This search determines the strain along [110] under uniaxial stress that gives ScN (rock salt) a volume per atom of 11.243 Å³ within 0.008 Å³. Each run is a PBEsol calculation in the unnamed code. No runs can be made at settings other than 0, +0.8, +1.6 and +2.4 %.

At 0 %, the first calculation gives 11.135 Å³.

The next run uses +1.6 % and gives 11.247 Å³. It was chosen because the value so far is too low and stretching a crystal usually gives it more volume.

This meets the target within the tolerance. The search ends after two runs.

From interpolation between the calculated points, 11.243 Å³ corresponds to roughly +1.543 %.